We search 9 crystals that contain oxygen for a transverse speed of sound of 4.200 km/s within 0.070 km/s, running PET-OMat-S in UPET for one candidate after another.

The candidates and their known mean atomic masses are listed here.

```
candidate   structure  mean atomic mass (u)
CaPd4O8          R-3m                    46
Ba2MgTeO6       Fm-3m                    52
CuScO2           R-3m                    35
LuFeBi2O6          R3                    74
Ca2TiRuO6      P4/mmm                    33
NbVIr2O8         Cmm2                    55
EuMnO2           R-3m                    60
AlRuBi2O6         R-3                    64
La3Al2FeO9       Cmmm                    45
```

Previous results for crystals that contain oxygen show mean atomic mass and transverse speed of sound moving in opposite directions in most cases, with a higher mean atomic mass usually paired with a lower transverse speed of sound. This guides the selection.

The search begins with Ba2MgTeO6, whose transverse speed of sound is 3.313 km/s. The value falls short. CuScO2, with a lower mean atomic mass of 35 u, is tried next and gives 3.212 km/s. The result for CuScO2 moved away from the target, against the rule of thumb, so the mean atomic mass is not all that counts. Since the value is too low, we choose Ca2TiRuO6, whose mean atomic mass is lower at 33 u. The result is 4.156 km/s. This is the crystal the search was looking for.